Finding the strain along [010] under uniaxial stress that gives TiTa2VC4 (C2/m) a chosen volume per atom

The question here is which strain along [010] under uniaxial stress brings the volume per atom of TiTa2VC4 (C2/m) to 10.252 Å³ within 0.010 Å³. It is answered with PBEsol calculations in VASP. The choice is limited to -2.4, -1.2, 0, +1.2 and +2.4 %, because runs were possible only at these settings.

The search begins at 0 %, and the result there is 10.185 Å³. Up to this point the value was too low. It is known that stretching a crystal usually gives it more volume, so the search moved to +2.4 % and obtained 10.317 Å³. From a straight line through the last two runs, the target should be reached near +1.2 %. The run at +1.2 %, the nearest available setting, gives 10.251 Å³. The difference from the target is within the tolerance, and the search was complete after three runs.